Calculations with PBEsol in FLEUR were used to determine the strain along [110] under uniaxial stress at which the minimum direct gap of ZrO2 (P4_2/nmc) reaches 3.898 eV, within 0.020 eV. No settings other than 0, +1.2, +2.4 and +3.6 % were considered in the calculations.

The value obtained in the first run, at 0 %, is 4.097 eV. The extreme setting used first gave too high a value. Consequently, only the settings on one side were left to be tried, and the run with +1.2 % followed, yielding 4.002 eV. A straight line through the last two runs reaches the target at about +2.5 %. The nearest available setting is +2.4 %, which gives 3.885 eV. The deviation from the target is within the tolerance. The search was therefore closed.

A complete record of the runs, arranged in the order in which they were made, is given in the table below.

| strain (%) | minimum direct gap (eV) |
|---|---|
| 0 | 4.097 |
| 1.2 | 4.002 |
| 2.4 | 3.885 |